### Search for a target shear modulus among crystals that contain zinc

Calculations with MACE-MPA-0+D3(BJ) in MACE are used to find, among 9 crystals that contain zinc, one whose shear modulus equals 12 GPa within 1 GPa. One candidate is calculated at a time.

Earlier calculations give the following values of formation energy for the candidates.

| candidate | formation energy (eV/atom) |
|---|---|
| MgZnCdSe3 (P3m1) | -0.8190 |
| Zn3Hg3Te5S (P3m1) | -0.2262 |
| ZnCd3Cl8 (C2/m) | -1.2817 |
| MnZnPCl (R3m) | -0.3989 |
| MgZnCdO3 (P3m1) | -1.8178 |
| MgZn2CdO4 (R3m) | -1.7532 |
| ZnGa4CdO8 (F-43m) | -1.9188 |
| MgZnCdS3 (P3m1) | -0.9960 |
| Mg2Zn4GaIn3O12 (Pm) | -1.8395 |

For crystals that contain zinc, earlier results indicate that formation energy and shear modulus mostly move in opposite directions. Candidates with a higher formation energy are therefore expected to have a lower shear modulus.

For MgZn2CdO4, the first crystal calculated, the shear modulus is 32 GPa.

As the result exceeds the target, the next candidate should have a higher formation energy. MgZnCdS3, with -0.9960 eV/atom, yields 19 GPa.

The straight line through the two most recent results reaches the target at a formation energy of about -0.5883 eV/atom. MnZnPCl, whose formation energy of -0.3989 eV/atom is nearest, yields 16 GPa.

The value is above the target. Next comes a crystal with a higher formation energy: Zn3Hg3Te5S, at -0.2262 eV/atom. Its result is 13 GPa.

This crystal is the one that was sought, and the search ends here.